We ask which of 12 crystals that contain silicon has a minimum direct gap of 6.40 eV, within 0.20 eV, and calculate the minimum direct gap one candidate at a time with r2SCAN in GPAW.

The known mean atomic mass of all candidates appears in the table below.

| candidate | structure | mean atomic mass (u) |
|---|---|---|
| SiGe7 | Amm2 | 67.06 |
| Zr3SiO8 | Amm2 | 35.81 |
| Mg2TiSiO6 | Cm | 22.06 |
| Si2GeSn | P-4m2 | 61.88 |
| ZnSiAsP | Cc | 49.84 |
| NaAlSi2O6 | C2/c | 20.21 |
| Al2SiO5 | P-1 | 20.26 |
| SnSiO4 | P321 | 35.13 |
| SiSn | wurtzite | 73.40 |
| CrSi2 | P6_422 | 36.06 |
| HfWSi2O8 | Imm2 | 45.54 |
| Si3Sn3N8 | R3 | 39.46 |

Among crystals that contain silicon, a higher mean atomic mass mostly goes with a smaller minimum direct gap, according to earlier results. The search uses this to pick the next candidate.

Zr3SiO8 comes first and gives 4.12 eV. Since the value lies below the target, we choose a lower mean atomic mass and calculate NaAlSi2O6 (20.21 u), which gives 6.43 eV. With this result the search finds its crystal and stops after two runs.